# Search for the shear strain between [1-100] and [11-20] that gives Ba3SrNb2O9 (P-3m1) the wanted band gap

Here the question is at what shear strain between [1-100] and [11-20] the band gap of Ba3SrNb2O9 (P-3m1) comes to 2.965 eV within 0.005 eV, and it is answered by PBE calculations run in VASP 6.6.1. Runs are restricted to 0, +2.25, +4.5 and +6.75 %.

The search begins at 0 %, where the result is 3.000 eV. Here the opening run sat at a limit of the range and came out too high. The search therefore turns to the remaining side, where +2.25 % gives 2.993 eV.

Moving in the same direction but further, to +4.5 %, yields 2.964 eV. The result meets the target of 2.965 eV within the tolerance, which ends the search.